Target: a minimum direct gap of 3.4 eV (tolerance 0.1 eV) among 10 crystals that contain rubidium. I run PBE in GPAW on one candidate after another. Structure relaxation was done earlier, with r2SCAN.

The candidates with their known mean atomic mass:

\begin{tabular}{lr}
\hline
candidate & mean atomic mass (u) \\
\hline
RbO (Immm) & 50.7 \\
CsRbSiI5Br (Imm2) & 106.8 \\
Rb2TiCl6 (Fm-3m) & 47.9 \\
Rb2LiVS4 (Fddd) & 44.6 \\
RbInTe2 (I4/mcm) & 113.9 \\
Rb2SnI4BrCl (I4mm) & 101.4 \\
Rb2SnCl6 (Fm-3m) & 55.8 \\
Rb3TaO8 (I-42m) & 47.1 \\
Rb3AuO (Pm-3m) & 93.9 \\
Rb2ZrCl6 (Fm-3m) & 52.8 \\
\hline
\end{tabular}

Among crystals that contain rubidium, a higher mean atomic mass has mostly gone with a smaller minimum direct gap in earlier results, so I let the mean atomic mass guide my choice.

For RbInTe2, the first candidate, the minimum direct gap is 1.4 eV.

Too low. I switch to a lower mean atomic mass, choosing Rb2SnCl6 at 55.8 u: 2.6 eV.

Below target, so I go to Rb3TaO8, with a lower mean atomic mass of 47.1 u, and get 3.4 eV.

That is the one. I stop here.